Among 14 crystals of space group P4/mmm, which one has a formation energy of −0.81 eV/atom, within 0.03 eV/atom? To answer this, we calculate the formation energy with r2SCAN+SOC in the unnamed code, one candidate after another. We already know the mean atomic mass of all candidates. It is listed below.

| candidate | mean atomic mass (u) |
|---|---|
| La2CuPd | 111.9 |
| NbAl6W | 54.8 |
| TiMoSi4 | 42.7 |
| Ga2CuIr | 98.8 |
| Ta5Mo3 | 149.1 |
| Mg2TaPt3 | 135.8 |
| HgPbTeS | 141.9 |
| Y3Zn2Au | 99.1 |
| Al2CuIr | 77.4 |
| GaAlN2 | 31.2 |
| TiAl6W | 49.2 |
| Ta3In | 164.4 |
| In2CuIr | 121.4 |
| PbBi | 208.1 |

Earlier results for crystals of space group P4/mmm show a pattern. Those with a higher mean atomic mass mostly have a higher formation energy. This guides the choice of candidates.

1. We begin with Ta5Mo3. The result is −0.17 eV/atom.
2. The result lies above the target. We therefore turn to a crystal with a lower mean atomic mass: GaAlN2, at 31.2 u. Its value is −0.79 eV/atom.

With this result the target is met. The search ends here.